For LaIrP (I4_1md), the biaxial strain in the (110) plane giving a mean nearest-neighbour distance of 2.599 Å within 0.001 Å is sought through r2SCAN calculations in the unnamed plane-wave code. The accessible settings are limited to -2.25, -1.5, -0.75 and 0 %.

We start at 0 % and obtain 2.628 Å. Physical reasoning sets the next step: stretching a crystal usually moves its atoms apart. As the value is too high, the search continues at -1.5 % and obtains 2.609 Å. Next comes -2.25 %, the setting closest to the linear estimate of about -2.29 %. It gives 2.599 Å. This value is within the tolerance, and the search stops here after three runs.